## Tuning the minimum direct gap of MgCdS2 (R-3m) through the pressure

To find the pressure that brings the minimum direct gap of MgCdS2 (R-3m) to 1.59 eV within 0.01 eV, a series of PBE calculations was run in CP2K. Calculations are, however, available only at 0, 4, 8 and 12 GPa, so the answer must be drawn from these settings alone.

The first run, at 4 GPa, gives 1.53 eV.

The value falls short of the target. Since one run alone does not reveal the direction of change, a further calculation is performed at 12 GPa, yielding 1.63 eV.

A linear estimate from the last two points places the target near 8.8 GPa, so the next run is at 8 GPa, the closest setting available. It gives 1.59 eV.

This agrees with the target of 1.59 eV to within the tolerance, and the search ends after three runs.